**Looking for the right maximum zone-centre phonon frequency without LO shift among crystals that contain silicon**

Out of 11 crystals that contain silicon, which one comes to a maximum zone-centre phonon frequency without LO shift of 389 cm⁻¹, within 20 cm⁻¹? We check the candidates one after another with GFN1-xTB in tblite 0.8.0. From previous calculations, the candidates have these values of bulk modulus:

\begin{tabular}{lr}
\hline
candidate & bulk modulus (GPa) \\
\hline
ZrSi5N8 (R-3m) & 227 \\
Si3Ge7 (R3m) & 73 \\
Si8GeC (Imm2) & 101 \\
ZrSi4GeN8 (Pm) & 126 \\
Si4SnC5 (Imm2) & 195 \\
TaSi4Ge5 (I-4m2) & 78 \\
TaSi4C5 (R3m) & 184 \\
TiSi4C5 (R3m) & 192 \\
Si5SnC6 (P3m1) & 200 \\
CoSi2 (fluorite) & 174 \\
Si3Sn (P-4m2) & 80 \\
\hline
\end{tabular}

Past results for crystals that contain silicon point the way, since a higher bulk modulus in these crystals has mostly come with a higher maximum zone-centre phonon frequency without LO shift.

The first candidate is ZrSi4GeN8, with a maximum zone-centre phonon frequency without LO shift of 996 cm⁻¹.

That is too high, so the next pick has a lower bulk modulus: Si3Ge7, at 73 GPa. It gives 377 cm⁻¹.

So this is the crystal we set out to find, and it took two runs to get there.